### Searching crystals that contain manganese for a target longitudinal speed of sound

Which of 10 crystals that contain manganese has a longitudinal speed of sound of 6.016 km/s, to within 0.100 km/s? Calculations with MACE-MPA-0 in MACE, one candidate at a time, answer this.

For every candidate, the mean atomic mass is known in advance and is listed below.

```
candidate	mean atomic mass (u)
MnCoPd (P3m1)	73.43
MnFePdPt (Cmmm)	103.07
MnFeNi (Fmm2)	56.49
MnNi6Pd (P4/mmm)	64.19
Mn2In8NiCu (P422)	95.89
Mn3Ga2Co6Si (I4/mmm)	57.16
Zr3Mn3Sn2 (P-6m2)	84.49
Mn2CdFe4Pb (R-3m)	81.61
MnCdTe2 (C2/m)	105.64
MnCd2SiO6 (Fm-3m)	40.38
```

For crystals that contain manganese, previous results suggest that the longitudinal speed of sound is usually lower when the mean atomic mass is higher. This steers the search.

We start with Zr3Mn3Sn2, which gives 3.506 km/s.

Too low, then, so we look for a lower mean atomic mass and pick MnCd2SiO6 (40.38 u). The result is 6.321 km/s.

Too high, then, so we look for a higher mean atomic mass and pick MnFeNi (56.49 u). The result is 5.067 km/s.

Across three runs, nothing turned up. The results and the search rule together point to a mean atomic mass somewhere between 40.38 u and 56.49 u, and no remaining candidate has a value there. Of those calculated, MnCd2SiO6 came closest, with 6.321 km/s.